**Choosing the pressure that gives ZrTiPb2O6 (Fm-3m) a wanted mean nearest-neighbour distance**

The question is at which pressure the mean nearest-neighbour distance of ZrTiPb2O6 (Fm-3m) reaches 2.168 Å, within 0.002 Å. Calculations with PBE in ABINIT answer it. We can run calculations at the following settings only: 0, 2.5, 5 and 7.5 GPa.

A first calculation at 2.5 GPa yields 2.157 Å. The last value was too low. It is known that pressure usually brings the atoms closer together. We therefore try 0 GPa. With this setting the result is 2.168 Å. That meets the target of 2.168 Å. No further runs are needed.